Adjusting the thickness of a film with (001) faces to obtain a given minimum direct gap in SrS (rock salt)

The aim here is to find the thickness of a film with (001) faces that gives SrS (rock salt) a minimum direct gap of 2.71 eV within 0.01 eV. All calculations were done with PBEsol in PySCF 2.15.1. The structures used here are those obtained from an earlier relaxation with LDA. Only 8.9, 11.8, 14.8 and 17.7 Å can be used as settings.

Starting at 17.7 Å, I obtain 2.59 eV. The value from the first run, taken at an end of the range, was too low. The settings left to try all lie on the same side of it. Of these, 11.8 Å is next, with a result of 2.65 eV. The last step went in the right direction but not far enough, so I continued to 8.9 Å. It gives 2.71 eV. This falls within the tolerance, which ends the search after three runs.